Screening crystals that contain silicon for a chosen minimum direct gap

Target: a minimum direct gap of 1.489 eV (tolerance 0.200 eV) among 17 crystals that contain silicon. I run r2SCAN in GPAW on one candidate after another. For all candidates the mean atomic mass is known beforehand, as listed here:

```
candidate	mean atomic mass (u)
SiC (wurtzite)	20.0
Na2SiO3 (Cmc2_1)	20.3
Si5Sn (P2_1/m)	43.2
Si5Ge3 (P3m1)	44.8
Cd4SiSnO8 (F-43m)	51.7
SnSiO4 (I4_1md)	35.1
Ti5SiN8 (F-43m)	27.1
SiGe5N8 (R-3m)	35.9
ZrSi3C4 (P3m1)	27.9
TiSiO4 (Cmc2_1)	23.3
Si2GePbO8 (P3)	38.7
CdMoSiO6 (P312)	36.9
MgSiN2 (R-3m)	20.1
WSiGeO6 (P2)	42.3
ScNbSi2O8 (I-4m2)	26.8
ZrSi2GeO8 (Cm)	29.0
HfSiO4 (P-3m1)	45.1
```

My choice follows earlier results for crystals that contain silicon, in which a higher mean atomic mass mostly came with a smaller minimum direct gap. I begin with CdMoSiO6 and get 2.474 eV. Too high, so next a crystal with a higher mean atomic mass: Si5Sn, at 43.2 u. It gives 0.494 eV. The linear estimate from the last two results is a mean atomic mass of roughly 40.0 u. The closest remaining candidate is Si2GePbO8, at 38.7 u. Result: 2.542 eV. Drawing a straight line through the last two points, I expect the target near a mean atomic mass of 41.0 u. I take WSiGeO6 (42.3 u) and get 1.486 eV. This is the crystal I was looking for, and the search ends after four runs.